It was to be determined at which biaxial strain in the (11-20) plane the strain normal to the plane of Zn2AsBr (P3m1) comes to -1.350 % within 0.200 %. Calculations were performed with VASP 6.6.1 at the LDA level. For this search, computations are limited to the settings -3, -1.5, +1.5 and +3 %.

A first calculation was made at -1.5 %, yielding 1.395 %.

A value that is too high has been obtained up to this point. Since a crystal that is stretched in a plane usually gets thinner across it, the setting +1.5 % is selected next, and the result is -1.215 %.

This lies within the tolerance, and the search is ended.